**Finding the pressure at which GaInP2 (R3m) reaches a target lattice parameter a**

In this exercise, we look for the pressure at which GaInP2 (R3m) has a lattice parameter a of 3.98 Å, to within 0.01 Å. The calculations use PET-OMat-S+D3(BJ) in UPET. The available runs cover 0, 1.5, 3 and 4.5 GPa, and no other settings.

The first run, at 0 GPa, gives 4.01 Å. We move to 1.5 GPa, since the value so far is too high and pressure usually shortens the lattice parameters. This run gives 3.98 Å. That is close enough to the target of 3.98 Å, and we stop after two runs.